## Identifying, among crystals of space group Amm2, a crystal with the required density

Among 9 crystals of space group Amm2, we seek one whose density is 14.7 g/cm³ within 0.4 g/cm³, calculating candidates one by one with r2SCAN in VASP 6.6.1.

Each candidate's mean atomic mass is known from the outset and appears in the table that follows.

| candidate | mean atomic mass (u) |
|---|---|
| ZrNbGe2O6 | 42.5 |
| MgSnSeC | 58.5 |
| Al3GaSb2As2 | 68.0 |
| TiGeO3 | 33.7 |
| IrRu5WMo | 122.2 |
| Al4P3N | 26.9 |
| Pd4Pt2Si3 | 100.0 |
| La2TiFeO6 | 47.8 |
| NbW3Mo2 | 139.4 |

Among crystals of space group Amm2, a higher mean atomic mass has generally gone together with a higher density in earlier results. The search makes use of this.

We begin with ZrNbGe2O6, which gives 5.1 g/cm³.

As the result falls short of the target, the next candidate should have a higher mean atomic mass. IrRu5WMo, with 122.2 u, yields 14.4 g/cm³.

As the value lies within the tolerance of the target, this crystal is the one sought, found after two runs.